Here the goal is a mean nearest-neighbour distance of 2.490 Å for Al5Cu3Ag2 (C2/m), within 0.001 Å, and the setting to vary is shear strain between [001] and [010]. All runs use PBEsol in VASP. The available runs are at 0, +2.25, +4.5 and +6.75 %, and computing at any other setting was not possible.

The first run, at +4.5 %, gives 2.470 Å.

To see which way to go from a value that is too low, a second run at 0 % is needed. It gives 2.490 Å. Close enough: the result is within tolerance, and two runs were needed in total.